Calculations with r2SCAN in the unnamed code were performed for one candidate at a time, in order to identify among 16 crystals of space group R32 one whose minimum direct gap is 1.87 eV, within 0.20 eV.

For each candidate, the formation energy is known from previous calculations and is shown in the table below.

| candidate | formation energy (eV/atom) |
|---|---|
| YScO3 | −3.81 |
| AlFeO3 | −2.45 |
| LaScAl2O6 | −3.49 |
| RbLiTa2O6 | −2.79 |
| KLiTa2O6 | −2.86 |
| SrSc2ZrO6 | −3.52 |
| ZnSnO3 | −1.72 |
| NaLiTa2O6 | −2.89 |
| LaLuAl2O6 | −3.56 |
| SrGeO3 | −2.14 |
| CdSnO3 | −1.60 |
| LaAl2AsO6 | −2.69 |
| SrGeS3 | −0.90 |
| SrHfAl2O6 | −3.28 |
| ZrAl2PbO6 | −2.79 |
| GaInS3 | −0.69 |

In the search, use was made of the tendency, seen in earlier results for crystals of space group R32, of a higher formation energy to go mostly with a smaller minimum direct gap.

The search was begun with YScO3, for which 4.99 eV was obtained.

This result is too high, so a candidate with a higher formation energy was taken next: CdSnO3, with a formation energy of −1.60 eV/atom. It gave 1.31 eV.

A straight line through the last two results indicates a formation energy near −1.94 eV/atom. Among those left, SrGeO3 (−2.14 eV/atom) is nearest and gave 2.29 eV.

The two most recent results, joined by a straight line, point to a formation energy of roughly −1.91 eV/atom. ZnSnO3, with −1.72 eV/atom, is the nearest remaining candidate, and its calculation gave 1.97 eV.

This crystal was therefore identified as the one sought, after four runs.